Strain along [001] under uniaxial stress as a control on the volume per atom of Sr2NiTeO6 (I4/m)

The task was to find the strain along [001] under uniaxial stress that brought the volume per atom of Sr2NiTeO6 (I4/m) to 13.021 Å³, within 0.005 Å³. Calculations were done with MACE-MPA-0 in MACE 0.3.16. Only the settings -1, -0.5, 0, +0.5 and +1 % were accessible to the calculations.

We started at 0 %, which gave 12.995 Å³.

So far the value had been too low. As stretching a crystal usually gives it more volume, the search continued at +0.5 %, where the result was 13.020 Å³.

This was within the tolerance, and the search ended after two runs.